## Finding the biaxial strain in the plane normal to [111] that gives CsPbCl3 (cubic perovskite) a chosen band gap

The question is which biaxial strain in the plane normal to [111] brings the band gap of CsPbCl3 (cubic perovskite) to 1.70 eV, within 0.01 eV. Calculations with PBEsol in the unnamed plane-wave code answer it. The available settings are -2.5, -2, -1.5, -1, -0.5 and 0 %. No others can be run.

Run one is at -0.5 %. It gives 1.80 eV. The value exceeds the target. One run cannot show which way to go. A second run at -1.5 % gives 1.75 eV. The linear estimate from the last two runs is about -2.50 %. The closest setting on offer is -2.5 %. The result is 1.69 eV. This is within the tolerance. The search ends.